**ZrH2 (fluorite): pressure controlled by volume per atom**

We sought the volume per atom at which the pressure of ZrH2 (fluorite) reaches -4.4 GPa within 0.7 GPa, using PBEsol calculations in VASP 6.6.1. Calculations are available only at the following settings: 8.391, 8.82, 8.849, 8.867, 9.008, 9.067, 9.189, 9.323, 9.509, 9.768, 10.255 and 10.745 Å³.

We began at 9.509 Å³, which yields -7.0 GPa. Because a smaller volume means a higher pressure, a value that is too low indicates on which side the target lies. The next run was therefore made at 9.189 Å³ and yielded -2.8 GPa. The straight line through the last two points meets the target at roughly 9.311 Å³. We therefore ran 9.323 Å³, the nearest available setting, and obtained -4.6 GPa. With -4.6 GPa at 9.323 Å³, the target of -4.4 GPa is reached after three runs.